Problem: which of 9 films with (010) faces has an ionisation energy of 6.194 eV, within 0.050 eV? The ionisation energy is calculated for one candidate at a time with PBEsol+D3 in SIESTA. Structural relaxation was not part of these runs: it had been done before with PBEsol.

Before starting, we collect the band gap of each candidate from earlier calculations in a table.

| candidate | crystal structure | film | band gap (eV) |
|---|---|---|---|
| Si2GeN4(010) | P2_1/m | 7.4 Å | 0.993 |
| MgCd3S4(010) | P2_1/m | 3.8 Å | 1.363 |
| MgZnCd2S4(010) | Cm | 10.0 Å | 2.379 |
| LiC(010) | Immm | 12.1 Å | 2.661 |
| CaPbF4(010) | P2_1/m | 5.6 Å | 4.639 |
| Al5As4P(010) | Cm | 8.0 Å | 1.105 |
| NaLiAl2Se4(010) | C222_1 | 9.6 Å | 1.141 |
| Na2ZnSnO4(010) | C2/m | 6.3 Å | 1.319 |
| LiInF4(010) | Pbcn | 5.9 Å | 4.553 |

Among films with (010) faces, earlier results show that the ionisation energy is mostly higher where the band gap is larger. This rule guides the search.

The first candidate is MgCd3S4(010), whose ionisation energy comes out as 5.454 eV.

Too low, then. Next is MgZnCd2S4(010), whose band gap of 2.379 eV is larger, and it yields 6.187 eV.

With this crystal the search ends after two runs.